Which biaxial strain in the (111) plane brings the volume per atom of BaF2 (fluorite) to 20.193 Å³ within 0.030 Å³? Runs with PET-OMat-S in UPET answer this. We can only run the calculations at -3, -2, -1 and 0 %.

A first calculation at 0 % returns 20.657 Å³.

So far the result is too high. We know that stretching a crystal usually gives it more volume. This points to −1 %, which gives 20.426 Å³.

A straight line through the last two points gives about −2.0 %. The nearest available setting is −2 %. It yields 20.202 Å³.

That matches 20.193 Å³ within the tolerance, and the search is done.